### Which of the crystals that contain thallium has the wanted density?

Consider 13 crystals that contain thallium. Using MACE-MPA-0 in MACE 0.3.16, we calculate the density candidate by candidate until one reaches 9.16 g/cm³ within 0.20 g/cm³. Each candidate is listed below together with its mean atomic mass, which is known beforehand.

<table>
<tr><th>candidate</th><th>mean atomic mass (u)</th></tr>
<tr><td>InTlP2 (R3m)</td><td>95.3</td></tr>
<tr><td>TlAuP2 (R3m)</td><td>115.8</td></tr>
<tr><td>LiTi4TlO8 (F-43m)</td><td>37.9</td></tr>
<tr><td>In2Tl (P6/mmm)</td><td>144.7</td></tr>
<tr><td>Tl2TeI6 (Fm-3m)</td><td>144.2</td></tr>
<tr><td>Tl2PdCl4 (P4/mmm)</td><td>93.9</td></tr>
<tr><td>AlTlH4 (I-4m2)</td><td>39.2</td></tr>
<tr><td>Cs3TlCl6 (Fm-3m)</td><td>81.6</td></tr>
<tr><td>GaTlAsP (Pmm2)</td><td>95.0</td></tr>
<tr><td>Tl2CdGeTe4 (I-42m)</td><td>138.0</td></tr>
<tr><td>VMn2Tl (Heusler)</td><td>91.3</td></tr>
<tr><td>InTl (Imma)</td><td>159.6</td></tr>
<tr><td>LaTlS2 (R-3m)</td><td>101.9</td></tr>
</table>

The search is guided by a trend seen in earlier results for crystals that contain thallium. In these, the ones with a higher mean atomic mass mostly have a higher density as well.

The search opens with LaTlS2, whose density is 5.65 g/cm³. This is too low, so we turn to a crystal with a higher mean atomic mass: InTl, whose mean atomic mass is 159.6 u. It gives 9.03 g/cm³. We have therefore found the crystal we were looking for, after two runs in total.